### Target maximum gap near the Fermi level in silicon-doped crystals: candidate search

Which of 9 silicon-doped crystals has a maximum gap near the Fermi level of 0.30 eV, within 0.05 eV? The maximum gap near the Fermi level is calculated with PBE in VASP 6.6.1 for one candidate at a time. Distance to the site's neighbours from earlier calculations, by candidate:

```
candidate   crystal structure                      defect  mean distance to neighbours (Å)
AlGaAg2Te4                I-4  Si-doped, cell of 32 atoms                            2.619
Al3Ga2InN6               P3m1  Si-doped, cell of 36 atoms                            1.806
AlGaCu2S4                 I-4  Si-doped, cell of 32 atoms                            2.306
Zn2SnO4                  Imma  Si-doped, cell of 28 atoms                            1.863
Ba2TaAlO6              P4/mmm  Si-doped, cell of 40 atoms                            1.878
GaB4P5                     Cm  Si-doped, cell of 30 atoms                            2.064
Al5GaN6                    R3  Si-doped, cell of 48 atoms                            1.791
GaAlP2                   P3m1  Si-doped, cell of 36 atoms                            2.305
GaN               zinc blende  Si-doped, cell of 32 atoms                            1.797
```

Among silicon-doped crystals, a larger distance to the site's neighbours mostly goes with a smaller maximum gap near the Fermi level, according to earlier results. The search uses this. The first candidate is Si-doped Ba2TaAlO6, with a maximum gap near the Fermi level of 1.28 eV. A candidate with a larger distance to the site's neighbours should bring the value down. The next one is Si-doped GaAlP2, whose distance to the site's neighbours is 2.305 Å, and it gives 1.33 eV. The result for Si-doped GaAlP2 moved away from the target, against the rule of thumb. Distance to the site's neighbours is not all that counts. The search continues. A candidate with a larger distance to the site's neighbours should bring the value down. The next one is Si-doped AlGaAg2Te4, whose distance to the site's neighbours is 2.619 Å, and it gives 0.33 eV. This is the crystal that was sought. The search ends.